We vary the pressure for ZnSe (zinc blende). The goal is a minimum direct gap of 2.55 eV, within 0.01 eV. The calculations use N12-SX in VASP. The calculations can be done only at 0, 0.5, 1 and 2 GPa.

The first run is at 0 GPa. It gives 2.49 eV. The first run was made at an extreme setting. Its result was too low. That leaves only the settings on one side. The next choice is 0.5 GPa, which gives 2.52 eV. The last two runs give a linear estimate of about 1.00 GPa. The nearest available setting is 1 GPa. There we get 2.55 eV. The value lies within the tolerance. We stop after three runs.

Every run from this section appears in the following table. The rows follow the order of the runs.

```
pressure (GPa),minimum direct gap (eV)
0,2.49
0.5,2.52
1,2.55
```